To find which of 8 crystals that contain boron reached a bulk modulus of 97.5 GPa, within 3.0 GPa, candidates were calculated singly with LDA in SIESTA.

The table below shows the volume per atom for every candidate, taken from earlier calculations.

| candidate | structure | volume per atom (Å³) |
|---|---|---|
| AlBAs2 | P-4m2 | 17.89 |
| BP | zinc blende | 11.54 |
| BN | R3m | 8.44 |
| B2PN | P-4m2 | 8.49 |
| AlBP2 | P-4m2 | 15.60 |
| InBP2 | P-4m2 | 17.36 |
| BAs | P6_3/mmc | 17.62 |
| GaBP2 | P-4m2 | 15.34 |

Among crystals that contain boron, a larger volume per atom had mostly gone together with a lower bulk modulus in earlier results. The search made use of this.

First came GaBP2, and its bulk modulus turned out to be 122.1 GPa.

With the result too high, the next pick was InBP2, whose volume per atom was larger at 17.36 Å³. It gave 105.5 GPa.

That was too high, so the next candidate had a larger volume per atom: AlBAs2, with 17.89 Å³. It gave 97.3 GPa.

With that result, the search had found its crystal after three runs.